Out of 9 crystals of three elements, which one has a band gap of 3.110 eV within 0.300 eV? Candidates are calculated one at a time with HSEsol in VASP 6.6.1 to answer this. The crystal structures were relaxed beforehand with PBEsol.

The mean atomic mass is already known for every candidate and is listed below.

```
candidate	mean atomic mass (u)
BaAg2Se2 (P-3m1)	102.20
Ga2CdS4 (I-4)	54.30
LuPO4 (I4_1/amd)	44.99
Al3As2N (I-4m2)	40.80
Hg2SeS (P-4m2)	128.05
LuVO4 (I4_1/a)	48.32
ScAlO3 (R32)	23.99
SrAuSb (P6_3/mmc)	135.45
LiHF2 (R-3m)	11.49
```

Among crystals of three elements, earlier results indicate that a higher mean atomic mass usually goes with a smaller band gap. That trend is used to guide the search.

The first candidate is SrAuSb, and its band gap comes out at 0.000 eV. The value falls short, so the next choice is BaAg2Se2, whose mean atomic mass of 102.20 u is lower. Its result is 1.468 eV. Drawing a straight line through the two most recent results suggests a mean atomic mass near 65.01 u, so the next candidate is Ga2CdS4, with 54.30 u, which yields 3.277 eV. This is the crystal we were looking for, so the search stops here.